### Finding the biaxial strain in the (0001) plane that sets the minimum direct gap of GaCuO2 (P6_3/mmc)

Calculations with G0W0@PBEsol in VASP 6.6.1 are used to locate the biaxial strain in the (0001) plane at which the minimum direct gap of GaCuO2 (P6_3/mmc) equals 2.62 eV to within 0.01 eV. Before the property calculations, each structure was relaxed with PBE. Runs are available only at -0.8, 0, +0.8 and +1.6 %.

The first run, at 0 %, gives 2.66 eV.

Since the result lies above the target and the direction of change is not yet known, a second run follows at +0.8 %: 2.62 eV.

The result matches the target of 2.62 eV within the tolerance, so the search stops after two runs.